From 10 crystals that contain phosphorus, a crystal is to be identified whose Debye temperature is 318.00 K, within 20.00 K. The Debye temperature is obtained one candidate at a time from GFN1-xTB calculations in tblite.

The table below lists the mean atomic mass of each candidate, which is already known.

```
candidate          mean atomic mass (u)
GaB3P2N2 (Cm)                        24
In3AsP2 (C222_1)                     80
Al5Ga3As4P4 (Cm)                     48
BP (R-3m)                            21
Al6SbAsP4 (C222)                     40
GaAlP2 (R3m)                         40
B5SbAs2P2 (Imm2)                     39
Ga5As4P (I-4)                        68
Al8As5P3 (P2)                        43
Al3Ga2As4P (Imm2)                    55
```

The choice is guided by earlier results for crystals that contain phosphorus: where the mean atomic mass is higher, the Debye temperature mostly takes a smaller value.

The first crystal calculated is Al6SbAsP4, with a result of 372.83 K.

The result lies above the target. The next choice is therefore Al8As5P3, whose mean atomic mass of 43 u is higher. Its result is 374.16 K.

The value for Al8As5P3 departs from the target, contrary to expectation from the mean atomic mass. Other factors evidently play a part. The search proceeds. As the value exceeds the target, the next candidate should have a higher mean atomic mass. This is Al5Ga3As4P4, at 48 u, which gives 304.10 K.

This crystal is therefore the one sought, and the search ends.